Among 11 films that contain selenium, I look for an ionisation energy of 5.86 eV within 0.09 eV. Each candidate is calculated in turn with HSEsol in VASP. The geometries come from an earlier relaxation with PBE, not from the method used for the properties.

For each candidate, earlier calculations provide the band gap, which I list below.

| candidate | crystal structure | film | band gap (eV) |
|---|---|---|---|
| Cd2TeSe(11-20) | P3m1 | 9.1 Å | 2.196 |
| Zn2SeS(10-10) | P6_3mc | 10.3 Å | 2.337 |
| NaCrSe2(11-20) | R-3m | 7.6 Å | 0.988 |
| Mg2SeS(11-20) | P3m1 | 10.3 Å | 3.820 |
| GeSe2(110) | I-42d | 12.9 Å | 2.331 |
| InCuSe2(110) | I-42d | 4.1 Å | 2.007 |
| Mg3SeO2(11-20) | P-3m1 | 9.9 Å | 0.618 |
| MgCdSe2(11-20) | P3m1 | 8.6 Å | 2.898 |
| CdHgSeS(11-20) | P3m1 | 8.6 Å | 1.933 |
| Hg2TeSe(11-20) | P3m1 | 9.1 Å | 1.292 |
| CuBiSeO(100) | P4/nmm | 4.0 Å | 1.156 |

I guide the selection by a trend seen in earlier results for films that contain selenium: a larger band gap mostly comes with a higher ionisation energy. I start with InCuSe2(110), whose ionisation energy comes out as 5.96 eV. The value lies above the target, so I select CdHgSeS(11-20), with a smaller band gap of 1.933 eV. I find 6.38 eV. With CdHgSeS(11-20), the value moved away from the target. Evidently the band gap is not the only factor at play. With the result above the target, I move to Hg2TeSe(11-20), whose band gap of 1.292 eV is smaller. The calculation gives 5.86 eV. I therefore take this crystal as the one I was looking for, since its result meets the target within the tolerance. In total I made three runs.